The question is which of 12 crystals that contain indium reaches a formation energy of -1.82 eV/atom, within 0.04 eV/atom. We answer it by calculating one candidate after the other with r2SCAN in VASP 6.6.1.

We start from values of mean nearest-neighbour distance that were already calculated for every candidate:

```
candidate	structure	mean nearest-neighbour distance (Å)
In3Ag12Au	Pmmm	2.919
InSn	NiAs type	3.083
YGa3InN5	Imm2	2.144
InAg2	P6_3/mmc	2.805
InAg2SbO5	P4mm	2.129
AlGa3In2Sb2As4	C2	2.542
InCo2	P6_3/mmc	2.554
In5Pb3	C222	3.233
Zn2GaIn3O8	R-3m	2.043
GaIn5As5N	P3m1	2.500
AlInHgTe2S2	C2	2.457
In3Fe	P4_2/mnm	2.607
```

A useful guide comes from earlier results for crystals that contain indium. Those with a larger mean nearest-neighbour distance mostly have a higher formation energy, so we pick candidates with this in mind.

We begin with AlInHgTe2S2, for which the calculation gives -0.60 eV/atom. Too high, then, and so the next candidate should have a smaller mean nearest-neighbour distance. We take Zn2GaIn3O8 (2.043 Å) and find -1.82 eV/atom. This is the crystal we were looking for, and the search ends here after two runs.